Cu7Ag (P-6m2): setting the in-plane stress by biaxial strain in the (10-10) plane

Our goal here: an in-plane stress of 2.7 GPa for Cu7Ag (P-6m2), within 0.3 GPa, by choosing the right biaxial strain in the (10-10) plane. All runs are done with EAM in LAMMPS. Calculations are limited to this set: -1.5, -0.75, +0.75 and +1.5 %.

Starting at −1.5 %, we obtain −2.9 GPa. It helps to remember that more stretching needs more tensile stress. Our value is too low, so −0.75 % is the next setting on the right side, and it gives −1.4 GPa. From the last two runs, a linear estimate puts the target at roughly +1.30 %. We run at +1.5 %, as close as we can get, and obtain 2.6 GPa. That falls within the tolerance, so the search is finished.